The aim is to find the biaxial strain in the (0001) plane at which Au5Pd3Sn8 (P-3m1) has an in-plane stress of 1.05 GPa to within 0.20 GPa. Each run is a PBEsol calculation in VASP. The accessible settings are limited to -1.5, -0.75, +0.75 and +1.5 %.

At -1.5 %, the first calculation yields -2.12 GPa.

The value so far is too low. Since more stretching needs more tensile stress, the next run uses +0.75 %, which gives 1.02 GPa.

The tolerance is met, and the search concludes.